**Maximum zone-centre phonon frequency without LO shift as a selection criterion within crystals that contain aluminium**

The aim is to find, among 9 crystals that contain aluminium, a crystal whose maximum zone-centre phonon frequency without LO shift is 681.8 cm⁻¹ to within 4.0 cm⁻¹. The maximum zone-centre phonon frequency without LO shift was computed with LAK in VASP, one candidate at a time. The following table lists the bulk modulus of each candidate, taken from earlier calculations.

| candidate | bulk modulus (GPa) |
|---|---|
| YScAlN3 (P3m1) | 204.3 |
| AlSb (zinc blende) | 52.4 |
| AlAs (wurtzite) | 72.9 |
| AlP (wurtzite) | 90.2 |
| Al4As3P (Pmm2) | 77.4 |
| Al3As2P (I-4m2) | 77.7 |
| Al3Sb2As (P3m1) | 57.1 |
| AlNi (CsCl type) | 179.3 |
| Al2InAsP2 (P3m1) | 76.2 |

In earlier results for crystals that contain aluminium, the bulk modulus and the maximum zone-centre phonon frequency without LO shift mostly rise together, so that a higher bulk modulus goes with a higher maximum zone-centre phonon frequency without LO shift. We use this to pick candidates.

For the first candidate, Al3As2P, the calculation yields a maximum zone-centre phonon frequency without LO shift of 437.6 cm⁻¹. The result falls short of the target, which points to a crystal with a higher bulk modulus. For YScAlN3, with 204.3 GPa, the value is 680.7 cm⁻¹. With this result, the crystal is identified after two runs.